Of 10 crystals of space group I4mm, we looked for one with a formation energy of -0.485 eV/atom to within 0.090 eV/atom, calculating the formation energy with PBEsol in VASP for one candidate at a time.

For guidance, the mean atomic mass was already available for every candidate, as listed.

```
candidate,mean atomic mass (u)
Al4CoNiPd2,55
Sr3ZrHfO7,54
HfVNi4Pd2Ge4,81
ZrGe2SnO6,45
Sr3TiMoO7,43
IrWO5,65
GdAl3Au,87
ReW3O12,58
SrCaRuO4,42
SrPtGe3,100
```

Among crystals of space group I4mm, earlier results had shown that the formation energy was mostly higher where the mean atomic mass was higher. We used this to pick candidates.

1. The first candidate was SrCaRuO4, with a formation energy of -2.210 eV/atom.
2. Since the result was too low, we chose HfVNi4Pd2Ge4, with a higher mean atomic mass of 81 u. It gave -0.424 eV/atom.

This was the crystal being looked for, and the search ended there.